Finding the pressure that gives ZnSiAs2 (I-42d) a chosen change in volume per atom

We look for the pressure at which ZnSiAs2 (I-42d) has a change in volume per atom of -2.309 %, within 0.090 %, using PBEsol+D3 in GPAW. The set of possible settings is limited to 0.5, 1, 1.5 and 2 GPa.

Our first run is at 1 GPa. It yields -1.189 %. Too high so far, and with one point the direction is unknown. The run at 1.5 GPa gives -1.758 %.

A straight line through the last two runs reaches the target at about 1.98 GPa. The nearest available setting is 2 GPa, which gives -2.309 %. This result is close enough to -2.309 %, so we stop here.